A screen of sheets that contain selenium for a given interlayer binding energy

This record asks which of 9 sheets that contain selenium has an interlayer binding energy of 0.526 J/m², to within 0.007 J/m². The interlayer binding energy is calculated for one candidate at a time with PBE+D3(BJ) in VASP 6.6.1.

Previous calculations supply the layer spacing of each candidate, shown in the table that follows.

| candidate | form | layer spacing (Å) |
|---|---|---|
| ZrSeS | parallel, Se over Se | 5.91 |
| ScSbTeSe2 | parallel, Te over a deeper Se | 9.63 |
| GaSbTeSe2 | turned 180°, Se over Se | 9.53 |
| Pt3Te2Se4 | parallel, Se over Se | 15.82 |
| PtSe2 | parallel, Se over a deeper Se | 4.98 |
| MoSe2 | parallel, Se over Mo | 6.36 |
| BiSbSe3 | parallel, Se over Sb | 9.79 |
| Sc2Te2Se | parallel, Te over Sc | 9.86 |
| GeSeS | turned 180°, S over Se | 6.58 |

The choice was guided by earlier results for sheets that contain selenium: where the layer spacing is larger, the interlayer binding energy is mostly lower. Starting with ScSbTeSe2, the calculated interlayer binding energy is 0.424 J/m². The value is below the target, so MoSe2 is chosen for its smaller layer spacing of 6.36 Å. Its result is 0.529 J/m². MoSe2 meets the target with 0.529 J/m², after two runs.